## Locating a crystal of specified minimum direct gap among crystals that contain lead

Among 10 crystals that contain lead, one is sought whose minimum direct gap lies within 0.100 eV of 0.898 eV. The minimum direct gap is obtained candidate by candidate from HSE06 calculations in VASP. Before these calculations, the structures were relaxed with r2SCAN. For all candidates the mean atomic mass is available in advance:

```
candidate           structure  mean atomic mass (u)
NbAlPb2O6                Amm2                  63.0
ZrGe5Pb4                  I-4                 128.3
HfPbO3       cubic perovskite                  86.7
PbSe2                    Pbcn                 121.7
ZrPbN2                   R-3m                  81.6
WPbO4                   P2_13                  75.8
CdPbTeS                   R3m                 119.8
BaPbPBr                  Pmm2                 113.9
Zn2GePb2O8               C2/m                  57.4
MgSn2Pb3Se6              P3m1                 113.1
```

In earlier results for crystals that contain lead, those with a higher mean atomic mass have mostly shown a smaller minimum direct gap. The search makes use of this.

Starting with CdPbTeS, one obtains 1.441 eV. The result exceeds the target. The next candidate is therefore ZrGe5Pb4, whose mean atomic mass is higher at 128.3 u, and it yields 0.596 eV. Linear estimation from the last two results points to a mean atomic mass near 125.3 u. PbSe2, whose mean atomic mass is 121.7 u, is the closest left, and it gives 0.861 eV. With the target of 0.898 eV met within the tolerance, the search ends here, after three runs, with this crystal.